Crystals that contain zinc: looking for a chosen effective electron mass

Which of 12 crystals that contain zinc has an effective electron mass of 0.174 mₑ, within 0.010 mₑ? We calculate the effective electron mass one candidate at a time with PBEsol in Quantum ESPRESSO 7.5.

From earlier calculations, the minimum direct gap is already known for every candidate:

```
candidate    structure  minimum direct gap (eV)
CaZnCd2O4         P3m1                      0.4
ZnPbSe2            R3m                      1.4
Zn6Te5Se            Cm                      1.0
ZnCdGePbO6          R3                      0.7
Zn4CdSe5           R3m                      0.8
Zn2InPN4           I-4                      1.9
ZnBe2CdO4           Pm                      1.4
MgZnO2        I4_1/amd                      3.2
MgZn5Se6          Pmm2                      1.4
MgZnAl4O8        F-43m                      4.4
Mg3ZnSi4As8         P1                      1.1
ZnS                R3m                      2.1
```

In earlier results for crystals that contain zinc, the ones whose minimum direct gap is larger mostly have an effective electron mass that is larger, so the minimum direct gap is a useful guide here.

The search begins with MgZnAl4O8. Its effective electron mass is 0.360 mₑ.

The value lies above the target, and ZnS, whose minimum direct gap of 2.1 eV is smaller, is tried next. The result is 0.170 mₑ.

This is the crystal we were looking for, so the search stops here.